**Search among crystals that contain nitrogen for a crystal with a given band gap**

Calculations with PBE0@PBE in GPAW were run on one candidate at a time to find which of 11 crystals that contain nitrogen had a band gap of 4.548 eV, within 0.200 eV. The crystal structures had been relaxed with LDA before these calculations.

Each candidate is listed below with its mean atomic mass, which was known before the search.

| candidate | structure | mean atomic mass (u) |
|---|---|---|
| In5BN6 | P31m | 55.75 |
| AlGaIn2N4 | Cm | 47.80 |
| Mg4SiGe3N8 | P1 | 28.45 |
| Ga7InN8 | P3m1 | 44.68 |
| MgSiN2 | Pna2_1 | 20.10 |
| Sn3N4 | P6_3/m | 58.88 |
| Si3N4 | P31c | 20.04 |
| Sn3N4 | P31c | 58.88 |
| Mg2SiGeN4 | Pc | 25.67 |
| Ge3N4 | P31c | 39.13 |
| AlIn3N4 | Cm | 53.43 |

Among crystals that contain nitrogen, a higher mean atomic mass had mostly gone with a smaller band gap in earlier results, and the choice was guided by this. For the first candidate, AlGaIn2N4, the calculated band gap was 2.666 eV. Since the last result fell short of the target, Mg4SiGe3N8 was tried next, as its mean atomic mass of 28.45 u was lower. It gave 5.413 eV. A straight line through the last two results gave about 34.54 u for the mean atomic mass at the target. The candidate left closest to this was Ge3N4, at 39.13 u, and it gave 4.672 eV. The tolerance was met with this crystal, and the search ended.